### Finding a target density among crystals that contain nitrogen

Among 11 crystals that contain nitrogen, the question is which has a density of 4.843 g/cm³, within 0.300 g/cm³. To answer it, candidates are calculated in turn with r2SCAN in VASP.

The table below lists each candidate with its mean atomic mass, which is known in advance.

| candidate | mean atomic mass (u) |
|---|---|
| Hf2Ti6CN3 (C2/m) | 58.18 |
| KN3 (I4/mcm) | 20.28 |
| ZrHfCN (C2/m) | 73.93 |
| Sc5In2N7 (C2/m) | 39.46 |
| Na3Ga2In3N6 (P-6) | 45.49 |
| Al2BN3 (P6_3mc) | 17.80 |
| AlBN2 (Pmc2_1) | 16.45 |
| Al2GaInN4 (R3m) | 36.82 |
| B5As4N (R3m) | 36.77 |
| Cd3BiAs2N (P-6m2) | 101.44 |
| HfNbCN (R3m) | 74.35 |

For crystals that contain nitrogen, previous results suggest a simple guide: where the mean atomic mass is higher, the density is mostly higher as well. The candidates are picked with this in mind. The search starts with Cd3BiAs2N, which gives 6.357 g/cm³. That is too high, so the next candidate has a lower mean atomic mass: HfNbCN, with 74.35 u. It gives 10.761 g/cm³. The rule of thumb fails for HfNbCN, whose result lies further from the target. Something besides the mean atomic mass plays a part, and the search continues. Since the result lies above the target, we turn to a crystal with a lower mean atomic mass. This is Al2BN3, at 17.80 u, and it gives 3.294 g/cm³. The last two points, on a straight line, reach the target at a mean atomic mass near 29.53 u. The nearest candidate still untried is B5As4N (36.77 u), which gives 4.985 g/cm³. The search ends with this crystal, after four runs.